Step by step: reaching a chosen band gap in ZrTi3O8 (C222) by changing the biaxial strain in the (010) plane

Using PBE in VASP, we calculate the band gap of ZrTi3O8 (C222) at several settings of the biaxial strain in the (010) plane, looking for the one that gives 2.168 eV within 0.010 eV. Runs are available at 0, +0.8, +1.6 and +2.4 % and at no other settings.

The first run, at +1.6 %, gives 2.099 eV. This falls short of the target. To find out which way to move, we make a second run at +2.4 %, which gives 2.039 eV. Drawing a straight line through the last two results, we expect the target near +0.68 %. We run at +0.8 %, the closest setting we can use, and get 2.165 eV. This lies within the tolerance, so we are done.

It helps to collect all the runs in one place, so the table below gives them in the order they were made.

| strain (%) | band gap (eV) |
|---|---|
| 1.6 | 2.099 |
| 2.4 | 2.039 |
| 0.8 | 2.165 |